**Matching a target maximum zone-centre phonon frequency without LO shift among crystals that contain bromine**

Calculations with LDA, run in the unnamed code, are made one candidate at a time to find which of 13 crystals that contain bromine reaches a maximum zone-centre phonon frequency without LO shift of 291.57 cm⁻¹, within 10.00 cm⁻¹. Earlier calculations give the volume per atom for every candidate, as shown in the table.

| candidate | volume per atom (Å³) |
|---|---|
| Cs2CdPbBr6 (Pmm2) | 34.88 |
| Cs2TiI5Br (I4mm) | 36.55 |
| La2I3Br3 (Amm2) | 32.11 |
| Cs2MgPbBr6 (Pmm2) | 34.07 |
| CsPbBr2Cl (P4/mmm) | 36.99 |
| Cs2SnI5Br (I4mm) | 38.79 |
| Cs2GeI5Br (I4mm) | 36.66 |
| Ru2PS2Br (P2_1) | 15.49 |
| Ba2Br2O (Ibam) | 28.99 |
| NaYAsBr (R3m) | 25.29 |
| Zn2AsBr (R3m) | 23.50 |
| Cs2ZnPbBr6 (Pmm2) | 33.64 |
| Cs2ZrI5Br (I4mm) | 38.46 |

Earlier results indicate that, for crystals that contain bromine, the maximum zone-centre phonon frequency without LO shift is mostly lower where the volume per atom is larger. The choice of candidates follows this pattern. First in line is La2I3Br3, with a calculated value of 161.36 cm⁻¹. This is too low, so a crystal with a smaller volume per atom is tried next: Zn2AsBr, whose volume per atom is 23.50 Å³. It gives 268.85 cm⁻¹. The value falls short of the target, so the next choice is Ru2PS2Br, whose volume per atom is smaller at 15.49 Å³. Its result is 463.87 cm⁻¹. No match was found. The expected volume per atom lies between 15.49 Å³ and 23.50 Å³, based on the results collected and on the rule that steered the search. None of the candidates not yet tried falls inside this interval. The one that came closest was Zn2AsBr, with 268.85 cm⁻¹.